Here the question is which of 12 crystals that contain iron reaches a maximum zone-centre phonon frequency without LO shift of 198.2 cm⁻¹, within 20.0 cm⁻¹. The candidates are calculated with SevenNet-0 in SevenNet, one at a time. The mean atomic mass is already known for every candidate and is listed in the table below.

\begin{tabular}{lr}
\hline
candidate & mean atomic mass (u) \\
\hline
BaMgFeH6 (F-43m) & 24.84 \\
ZrFeO3 (R3c) & 39.01 \\
TiFe2BiO6 (R3) & 46.45 \\
FeCo (CsCl type) & 57.39 \\
FeAuSe2 (R3m) & 102.69 \\
Fe2Co3Pd3 (R-3m) & 75.97 \\
Fe2Co3Pt3 (P-4m2) & 109.22 \\
Fe6Co2Ni3Pt (Pm) & 68.67 \\
Fe2CoNi2Pt3 (Cmmm) & 109.16 \\
GaFe3 (Fm-3m) & 59.31 \\
TaFe8W3 (P3m1) & 98.27 \\
ScNbFe4 (F-43m) & 60.21 \\
\hline
\end{tabular}

In earlier results for crystals that contain iron, the mean atomic mass and the maximum zone-centre phonon frequency without LO shift have mostly moved in opposite directions, so that a higher mean atomic mass usually means a lower maximum zone-centre phonon frequency without LO shift. We follow this pattern when choosing the next candidate.

The search starts with ZrFeO3, which gives 643.6 cm⁻¹. This is above the target. A higher mean atomic mass should help. Fe6Co2Ni3Pt has a mean atomic mass of 68.67 u, and its result is 263.1 cm⁻¹. A linear estimate from the two most recent results suggests a mean atomic mass of roughly 73.73 u. The closest candidate left is Fe2Co3Pd3, at 75.97 u, which yields 227.6 cm⁻¹. Too high. FeAuSe2, with a higher mean atomic mass of 102.69 u, comes next. It yields 223.8 cm⁻¹. This is too high, so a crystal with a higher mean atomic mass comes next: Fe2CoNi2Pt3, with 109.16 u. It gives 225.6 cm⁻¹. Contrary to the rule of thumb, Fe2CoNi2Pt3 takes us further from the target. This shows that the mean atomic mass is not the only thing that matters, and we go on. Since the value exceeds the target, the next candidate should have a higher mean atomic mass. The calculation for Fe2Co3Pt3, whose mean atomic mass is 109.22 u, gives 188.2 cm⁻¹. That is close enough to 198.2 cm⁻¹, and the search ends with this crystal.